Finding the biaxial strain in its plane that gives ZnSnBr6 (single layer) a chosen electron affinity

The target is an electron affinity of 5.045 eV for ZnSnBr6 (single layer), within 0.010 eV, and the variable to adjust is the biaxial strain in its plane. Each run was a calculation with PBEsol in VASP 6.6.1. In practice, runs were possible at the following settings and no others: 0, +1, +2 and +4 %.

The search began with a run at 0 %, giving 4.996 eV. The first run used the setting at one end of the available range, and the value it gave was too low. This meant that only the settings on one side of it were left to try, so the next run used +1 %, which gave 5.045 eV. This lies close enough to the target of 5.045 eV, and the search was therefore stopped after two runs.